**Matching a required band gap within a set of crystals that contain cadmium**

Using PBEsol in GPAW, the band gap is calculated for one candidate after another, in order to find which of 12 crystals that contain cadmium reaches 0.780 eV within 0.100 eV. Prior to the calculations, each crystal structure had been relaxed with r2SCAN.

For each candidate, the already known mean atomic mass is listed below.

```json
[
  {"candidate": "CdPbSe2", "structure": "I4/mcm", "mean atomic mass (u)": 119},
  {"candidate": "Cd2Ge2N3Cl3", "structure": "R3", "mean atomic mass (u)": 52},
  {"candidate": "Cd4TeSeS2", "structure": "Cm", "mean atomic mass (u)": 90},
  {"candidate": "Cd4TeSeS2", "structure": "Amm2", "mean atomic mass (u)": 90},
  {"candidate": "Cd4TeSe2S", "structure": "P-42m", "mean atomic mass (u)": 96},
  {"candidate": "CdHgSeS", "structure": "Pmm2", "mean atomic mass (u)": 106},
  {"candidate": "ZnCd2SeS2", "structure": "Imm2", "mean atomic mass (u)": 72},
  {"candidate": "CdCO3", "structure": "R-3c", "mean atomic mass (u)": 34},
  {"candidate": "CdTiO3", "structure": "R-3", "mean atomic mass (u)": 42},
  {"candidate": "MgCd3S4", "structure": "I-42m", "mean atomic mass (u)": 61},
  {"candidate": "MgCd2Se3", "structure": "P3m1", "mean atomic mass (u)": 81},
  {"candidate": "KCdSb", "structure": "P4/nmm", "mean atomic mass (u)": 91}
]
```

Among crystals that contain cadmium, the band gap has in earlier results mostly fallen as the mean atomic mass rises, and the search is guided accordingly.

Starting with ZnCd2SeS2, the calculated band gap is 0.992 eV. The value is too high. Taking MgCd2Se3 next, whose mean atomic mass is 81 u and thus higher, gives 0.847 eV. The result matches the target of 0.780 eV within the tolerance, so this crystal is the one looked for, found after two runs.